**Band gap of Sr3ReH7 (P6_3/mmc) as a function of strain along [0001] under uniaxial stress**

At which strain along [0001] under uniaxial stress does the band gap of Sr3ReH7 (P6_3/mmc) come to 1.84 eV, within 0.01 eV? Runs with HSE06@PBE in GPAW were made to find out. The crystal structures had been relaxed with PBEsol beforehand. The set of settings was fixed in advance at -3, -1.5, 0, +1.5 and +3 %, so runs could be made at these values only.

The run at 0 % came first and gave 1.74 eV. The value was too low. With only one run, the direction was unknown, so a second run followed at -1.5 %, giving 1.79 eV. A straight line through the last two runs reached the target at about -3.0 %. The nearest setting available, -3 %, gave 1.84 eV. At -3 %, with 1.84 eV, the target was met after three runs.